## Picking a crystal with a set band gap from crystals that contain nitrogen

To find a crystal among 10 crystals that contain nitrogen with a band gap of 1.193 eV (within 0.090 eV), I calculated candidates one at a time using MS2 in GPAW. Before these runs, all structures were relaxed with r2SCAN.

Already known for every crystal is the mean atomic mass, given in the table below.

```
candidate   structure  mean atomic mass (u)
InB2PN2          P3m1                    33
AlB2PN2          P3m1                    18
Al5GaN6          P3m1                    24
AgCSN             R3m                    41
Y2ScInN4         P4mm                    49
Ta2NbCN2           Pm                    82
Y2AlIn3N6        Amm2                    53
AlGa2In3N6       Amm2                    50
GaB2PN2          P3m1                    25
TiInN2         P4/mmm                    48
```

Going by earlier results for crystals that contain nitrogen, those with a higher mean atomic mass mostly have a smaller band gap. This guides which one to try. First up is Ta2NbCN2, which gives 0.000 eV. With the last result too low, AlGa2In3N6 follows (mean atomic mass 50 u, which is lower), and it gives 0.617 eV. The last two results, joined by a straight line, reach the target at a mean atomic mass of about 20 u. So next is AlB2PN2, with 18 u, giving 1.236 eV. This crystal matches 1.193 eV within tolerance, which ends the search.